**Search of crystals of space group R-3m for a given minimum direct gap**

Among 12 crystals of space group R-3m, one with a minimum direct gap of 1.209 eV, within 0.090 eV, is sought. Candidates are calculated one at a time with rSCAN in VASP. All calculations use structures relaxed earlier with PBE. Known mean atomic mass of the candidates:

```json
[
  {"candidate": "AlAgO2", "mean atomic mass (u)": 42},
  {"candidate": "MgZnO2", "mean atomic mass (u)": 30},
  {"candidate": "Si3Ge3N8", "mean atomic mass (u)": 30},
  {"candidate": "BaNb2V2O11", "mean atomic mass (u)": 38},
  {"candidate": "GeSn5N8", "mean atomic mass (u)": 56},
  {"candidate": "Hf5GeN8", "mean atomic mass (u)": 77},
  {"candidate": "Sr2NF", "mean atomic mass (u)": 52},
  {"candidate": "CsPt2Se3", "mean atomic mass (u)": 127},
  {"candidate": "NaLuO2", "mean atomic mass (u)": 57},
  {"candidate": "AlCuO2", "mean atomic mass (u)": 31},
  {"candidate": "Sr2BrN", "mean atomic mass (u)": 67},
  {"candidate": "GaP", "mean atomic mass (u)": 50}
]
```

Among crystals of space group R-3m, those with a higher mean atomic mass have mostly had a smaller minimum direct gap in earlier results, and the choice of candidates follows this.

The first candidate is AlAgO2, with a minimum direct gap of 3.397 eV. Too high, hence a higher mean atomic mass. Hf5GeN8, at 77 u, gives 1.149 eV. The value falls inside the tolerance, so the search stops with this crystal.